I want to find which of the 12 crystals of space group R3m that contain nitrogen reaches a minimum optical phonon frequency of 134.47 cm⁻¹, within 4.00 cm⁻¹. To answer this I calculate one candidate at a time with MACE-MPA-0 in MACE 0.3.16. The table below gives the known mean atomic mass of each candidate.

| candidate | mean atomic mass (u) |
|---|---|
| In5P3N2 | 70 |
| InBN2 | 38 |
| Ga7As3PN3 | 56 |
| ZrTaSiN | 79 |
| CdGeN2 | 53 |
| In5As4N | 89 |
| Ti3Nb2C2N3 | 40 |
| ZrVSiN | 46 |
| CaPCN | 24 |
| CuTeCN | 54 |
| AlIn4N5 | 56 |
| Y2ScAlN4 | 38 |

Earlier results for crystals of space group R3m that contain nitrogen show that those with a higher mean atomic mass mostly have a lower minimum optical phonon frequency. This relation guides the choice among the candidates. First run: Y2ScAlN4, giving 111.17 cm⁻¹. The value lies below the target, which points to a lower mean atomic mass. The next candidate is CaPCN, with 24 u, and it yields 133.33 cm⁻¹. That matches the target of 134.47 cm⁻¹, and the search ends after two runs.